From a set of 15 crystals that contain iodine, a crystal with a longitudinal speed of sound of 3.220 km/s is sought, with a tolerance of 0.050 km/s. The longitudinal speed of sound is computed for one candidate at a time using PET-OMAD-S in UPET.

Values of the mean nearest-neighbour distance from earlier calculations are available for each candidate and are shown in the table below.

| candidate | structure | mean nearest-neighbour distance (Å) |
|---|---|---|
| SrCaAsI | Pmm2 | 2.9129 |
| Cu4ICl3 | P-43m | 2.3353 |
| Na4IBr3 | Pm-3m | 3.0358 |
| CsCdIBr2 | P4/mmm | 3.0194 |
| Rb4IBr3 | Pm-3m | 3.4876 |
| CuI | wurtzite | 2.5741 |
| Na6CdI8 | Fm-3m | 3.0998 |
| Li4I3Br | Pm-3m | 2.8981 |
| SrI2 | fluorite | 3.4216 |
| YTi2S4I | P4/mmm | 2.4457 |
| Sr2BIN2 | R-3m | 2.0831 |
| Cu2ICl | P-4m2 | 2.3856 |
| TlI | rock salt | 3.4362 |
| Na4I3Br | Pm-3m | 3.1529 |
| Cu4I3Br | P-43m | 2.5007 |

Among crystals that contain iodine, a larger mean nearest-neighbour distance has mostly been found together with a lower longitudinal speed of sound in earlier results, and the search is directed accordingly. The first calculation is carried out for Rb4IBr3 and yields a longitudinal speed of sound of 2.511 km/s. The value lies below the target. The search therefore moves to Na6CdI8, whose mean nearest-neighbour distance of 3.0998 Å is smaller, and obtains 2.485 km/s. Contrary to expectation, the result for Na6CdI8 is further from the target. The mean nearest-neighbour distance alone does not account for the behaviour, and the search continues. Being below the target, this result points to a crystal with a smaller mean nearest-neighbour distance. CuI, whose mean nearest-neighbour distance is 2.5741 Å, gives 3.405 km/s. The value lies above the target. The search therefore moves to Li4I3Br, whose mean nearest-neighbour distance of 2.8981 Å is larger, and obtains 3.232 km/s. This crystal is therefore the one sought, and the search ends after four runs.